Calculations with LDA, performed in FLEUR, are used to determine the pressure at which TaS2 (CdI2 type) attains a Fermi velocity of 5.781 ×10⁵ m/s, within 0.040 ×10⁵ m/s. The crystal structures were relaxed beforehand with PBE+D3(BJ), a different method from the one used for these values. No settings other than 0, 2, 4 and 8 GPa are accessible to calculation.

At 4 GPa, the first run yields 6.003 ×10⁵ m/s.

The value lies above the target. To establish the direction, a second run is made at 2 GPa, with the result 5.787 ×10⁵ m/s.

This result lies within the tolerance, and the search ended.